Among 12 crystals of three elements, we look for one whose maximum zone-centre phonon frequency without LO shift comes to 759 cm⁻¹, with a tolerance of 20 cm⁻¹. We compute the maximum zone-centre phonon frequency without LO shift candidate by candidate, using MACE-MPA-0 in MACE.

The table below lists the known mean atomic mass of each candidate.

```
candidate,structure,mean atomic mass (u)
CrWN,P4/nmm,83.28
TiCo2Ir,P4/mmm,89.49
In4CoAu,R-3m,119.20
ScAsO4,Cmmm,30.65
TiAlAg,I4mm,60.91
LiMgPt4,P-6,135.26
AlGa4Sb5,I-4,91.47
ScTaO4,Cmc2_1,48.32
Zn2Ni5Cu,I4/mmm,60.97
MgTiO3,R3c,24.03
Nb2MnB2,P4/mbm,52.47
InCoCu,P3m1,79.10
```

Among crystals of three elements, a higher mean atomic mass mostly goes with a lower maximum zone-centre phonon frequency without LO shift, according to earlier results. This guides which candidate I pick next.

The search opens with AlGa4Sb5, which gives 281 cm⁻¹. Because the result is too low, we move to a lower mean atomic mass and choose ScAsO4 (30.65 u). Its result is 747 cm⁻¹. The search stops here, after two runs, because this crystal meets the target closely enough.